GaIn3Se4 (P3m1): vary strain along [11-20] under uniaxial stress until the minimum direct gap is 0.413 eV (tolerance 0.010 eV). Calculated with PBE+D3(BJ) using VASP. Runs are available only at -2, -1, 0, +1 and +2 %.

The first calculation, at 0 %, gives 0.350 eV. Low by more than the tolerance. Second point at +1 %: 0.284 eV. From a linear fit to the last two runs, target near −1.0 %. Closest setting −1 % gives 0.415 eV. The result is close enough to 0.413 eV. Search ends.